Finding the strain along [001] under uniaxial stress that gives GaAlP2 (P-4m2) a chosen minimum direct gap

The aim is to find the strain along [001] under uniaxial stress at which the minimum direct gap of GaAlP2 (P-4m2) reaches 3.127 eV, within 0.006 eV. Calculations with B3LYP in PySCF are used to answer this. All structures used here had first been relaxed with PBEsol. The choice is limited to -0.75, 0, +0.75 and +1.5 %, because runs were possible only at these settings.

The first run, at +1.5 %, gives 3.142 eV.

With the first run at the limit of the range and its value too high, only the settings on the far side were left to try. 0 % came next and gave 3.086 eV.

The last two runs give a linear estimate of about +1.10 %. The nearest setting to this is +0.75 %, where the result is 3.114 eV.

The neighbouring settings +0.75 % and +1.5 % gave results on either side of 3.127 eV, but neither came within the tolerance. The closer of the two was +0.75 %, with 3.114 eV. A straight line between the two results reaches 3.127 eV at about +1.10 %.